The target is a strain normal to the plane of 0.374 % for MgO (rock salt), to within 0.080 %. Runs with PBEsol in SIESTA at different values of the biaxial strain in the (001) plane are used to locate it. We were able to run the calculations at -1.6, -0.8, +0.8 and +1.6 %, and at no other settings.

The initial setting is +1.6 %, and it gives -0.782 %. With the value too low, the choice of the next setting follows from the fact that a crystal that is stretched in a plane usually gets thinner across it. Accordingly, +0.8 % is tried next, and it yields -0.379 %.

Drawing a straight line through the two most recent points gives roughly -0.69 % for the target. The closest setting we can use is -0.8 %, and it yields 0.413 %. The result is close enough to the target of 0.374 %, and the search stops after three runs.